To find which of 9 crystals of space group P6/mmm that contain boron has a density of 11.236 g/cm³ within 0.300 g/cm³, we run SevenNet-l3i5 calculations in SevenNet, one candidate at a time. The candidates and their known mean atomic mass are as follows.

| candidate | mean atomic mass (u) |
|---|---|
| LuB2 | 65.53 |
| TaB2 | 67.52 |
| VB2 | 24.19 |
| ZrRu3B2 | 69.34 |
| ScB2 | 22.19 |
| NbMoB4 | 38.68 |
| AlB2 | 16.20 |
| NbB2 | 38.18 |
| YB2 | 36.84 |

Among crystals of space group P6/mmm that contain boron, earlier results indicate that the mean atomic mass and the density tend to rise together. This is used to guide the choice.

We begin with NbMoB4, whose density comes out as 7.060 g/cm³.

The value falls short, so we move to TaB2, with a higher mean atomic mass of 67.52 u, and obtain 12.113 g/cm³.

A straight line through the last two results puts the target at a mean atomic mass of about 62.51 u. Of the remaining candidates, LuB2 (65.53 u) comes closest, and it gives 9.645 g/cm³.

No untried candidate has a mean atomic mass between 65.53 u and 67.52 u, which is where the results so far and the search rule place the wanted crystal. The search therefore ends here without a hit, with TaB2 closest at 12.113 g/cm³.